How we set the maximum zone-centre vibration frequency of AlGa3P4 (P-43m) by changing the share of P replaced by As

We wanted to find the share of P replaced by As at which AlGa3P4 (P-43m) had a maximum zone-centre vibration frequency of 416.43 cm⁻¹, give or take 3.00 cm⁻¹. For that we ran PBEsol in VASP 6.6.1. Only the settings 0, 25, 50, 75 and 100 % are admissible for the calculations.

To begin with we ran at 100 %, and the result was 355.01 cm⁻¹. That first run, at the outermost setting, gave a value that was too low. Nothing lay past it, so we went the other way to 75 %, and the result was 403.66 cm⁻¹.

We were moving the right way without getting there yet, so we pushed on to 50 % and got 416.60 cm⁻¹. This was close enough to 416.43 cm⁻¹, so no further runs were needed. Interpolating between the runs, we found that exactly 416.43 cm⁻¹ would have been reached at about 50.3 %.